For AlN (wurtzite), which pressure brings the shortest interatomic distance to 1.902 Å, within 0.001 Å? Each trial is a PBE calculation in the unnamed plane-wave code. The available settings are -2, -1, 0, 0.9, 2.1, 4.5, 9, 15, 22.5 and 30 GPa. There are no runs at any other setting.

The first calculation, at 4.5 GPa, yields 1.888 Å. The value so far is too low. Since pressure usually brings the atoms closer together, the next setting to try is -2 GPa, on the side that this points to. It gives 1.909 Å. On a straight line through the last two results, the target sits at about 0.17 GPa. At 0 GPa, the nearest setting, we get 1.902 Å. This lies within the tolerance of the target, and the search is done.